At which pressure does the static permittivity of HfSiO4 (Cmmm) reach 20.5, within 0.1? Calculations with PBEsol in VASP are used to find out. For this, the options are 0, 1.5, 3 and 4.5 GPa, with nothing outside that list.

We start at 0 GPa, which gives 21.8.

Run one used an extreme setting, and its value was too high. That leaves settings on one side only, and 1.5 GPa comes next, giving 21.3.

A linear estimate from the last two runs points to about 3.9 GPa. The closest setting we can use is 4.5 GPa, and it gives 20.5.

That falls within tolerance, which finishes the search in three runs.